### Protocol: the biaxial strain in its plane needed for a target film height of CdI2 (single layer)

I want to find the biaxial strain in its plane at which CdI2 (single layer) has a film height of 3.457 Å, within 0.004 Å. For this, I run PBE+D3 calculations in GPAW 26.7.0. I can run the calculations only at the following settings: -0.8, 0, +0.8 and +1.6 %.

I start at 0 %. The result is 3.483 Å.

This is too high. With only one run, I cannot tell which way to go, so I try +0.8 % next. It gives 3.455 Å.

The result lies within the tolerance. I end the search after two runs.

Interpolating between the runs, I would expect exactly 3.457 Å at about +0.743 %.